**Finding the right strain along [001] under uniaxial stress for a target maximum atomic spin moment in MnAlGe (P4/nmm)**

My question here is simple: what strain along [001] under uniaxial stress brings the maximum atomic spin moment of MnAlGe (P4/nmm) to 1.720 μB, give or take 0.009 μB? To find out, I ran PBEsol calculations in VASP. Only the following settings could be computed: -3, -2, -1 and 0 %.

I began with 0 %, which gives 1.795 μB.
At the edge of the available range, the first setting gives a value above the target. The search is thus restricted to one side. Setting -2 % is tried next and yields 1.697 μB.
-2 % and 0 % lie on either side of the target, so -1 % is the natural next step. It gives 1.741 μB.
Here the search comes up empty. The results for -2 % and -1 %, two neighbouring settings, lie on either side of the target of 1.720 μB, but both fall outside the tolerance. -1 % is the closer, giving 1.741 μB, and a straight line between the two reaches the target near -1.5 %.

Here is the full record of those runs, in the order they were made.

```
strain (%)  max. spin moment of an atom (μB)
0                                      1.795
-2                                     1.697
-1                                     1.741
```